To find the isotropic strain that gives TiN (rock salt) a shortest interatomic distance of 2.09 Å (within 0.01 Å), I ran the unnamed code with r2SCAN at several settings. The calculations can only be done at -5.31, -1.09, 0 and +4.15 %, so those are the values to pick from.

I started at -5.31 %. That gave 2.00 Å. So far the value is too low. Since stretching the lattice lengthens the bonds, the next setting should be -1.09 %. It gives 2.09 Å. This lies within the tolerance of the target. The search took two runs.